**Tuning the volume per atom of CsCu2I3 (Cmcm) by biaxial strain in the (010) plane**

It is to be determined at which biaxial strain in the (010) plane the volume per atom of CsCu2I3 (Cmcm) reaches 38.077 Å³, within 0.020 Å³. This is answered by calculations with PET-OMat-S in UPET. No setting other than 0, +0.75, +1.5 and +2.25 % can be used in a run.

Starting at 0 %, the first result is 37.981 Å³. Because stretching a crystal usually gives it more volume and the current value is too low, +1.5 % is chosen for the next run. It yields 38.172 Å³. From a linear estimate based on the last two results, the target is expected near +0.75 %. The closest setting that can be used is +0.75 %, where 38.064 Å³ is obtained. This is within the tolerance around the target of 38.077 Å³, and the search is ended after three runs.